Among 10 crystals of two elements, a crystal is sought whose mean nearest-neighbour distance equals 2.5130 Å to within 0.0400 Å. Candidates are calculated one after the other with N12-SX in VASP. Prior to the search, the mean atomic mass of each candidate is known. These values are given below.

```
candidate           mean atomic mass (u)
InTe (rock salt)                     121
HgSe (zinc blende)                   140
TiO2 (rutile)                         27
GaAs (zinc blende)                    72
AlTe (rock salt)                      77
Al2Ru (Fddd)                          52
WO3 (P4/nmm)                          58
TaP (rock salt)                      106
PbSe (zinc blende)                   143
TaP (I4_1md)                         106
```

Earlier results for crystals of two elements show that those with a higher mean atomic mass mostly have a larger mean nearest-neighbour distance. This guides the choice of candidates.

Starting with HgSe, the calculation gives a mean nearest-neighbour distance of 2.6798 Å.

The result lies above the target. Moving to a lower mean atomic mass, the next candidate is InTe, at 121 u, and it gives 3.0898 Å.

The value obtained for InTe departs from the target rather than approaching it. This shows that the mean atomic mass is not the only relevant factor, and further candidates are considered. With the value too high, WO3 is chosen next for its lower mean atomic mass of 58 u. Its result is 1.8286 Å.

The result lies below the target. Moving to a higher mean atomic mass, the next candidate is TaP (rock salt), at 106 u, and it gives 2.5153 Å.

This identifies the crystal sought, after four runs.